The search for a specified effective hole mass among crystals of space group P2/m

Which of 15 crystals of space group P2/m has an effective hole mass of 0.401 mₑ, to within 0.080 mₑ? To answer this, the effective hole mass is calculated for one candidate at a time, with PBE in VASP 6.6.1. Earlier calculations give the minimum direct gap for every candidate, as set out in the following table.

```
candidate  minimum direct gap (eV)
ZrTi3O8                       1.97
Li6LaYP4                      0.86
Mg5ZnO6                       3.56
HfGe3O8                       1.29
MgCdB4C4                      1.05
TiSi3O8                       1.18
ScAlIn2N4                     1.18
Sc5Al3N8                      0.48
Mg5CdO6                       2.84
Zr3GeO8                       2.25
ScGaSnO5                      2.09
LaScO3                        3.11
Si5Ge                         0.67
Sc2InBN4                      1.24
AlInCu2O4                     1.03
```

Among crystals of space group P2/m, a larger minimum direct gap has mostly gone together with a larger effective hole mass in earlier results, and this is used to choose among the candidates. Starting with Si5Ge, we obtain an effective hole mass of 0.199 mₑ. As the result lies below the target, the next choice is AlInCu2O4, with a larger minimum direct gap of 1.03 eV. It gives 1.217 mₑ. From the last two results, a straight line suggests a minimum direct gap of about 0.74 eV. The remaining candidate closest to this is Li6LaYP4 (0.86 eV), giving 0.427 mₑ. This is the crystal that was sought, so the search stops after three runs.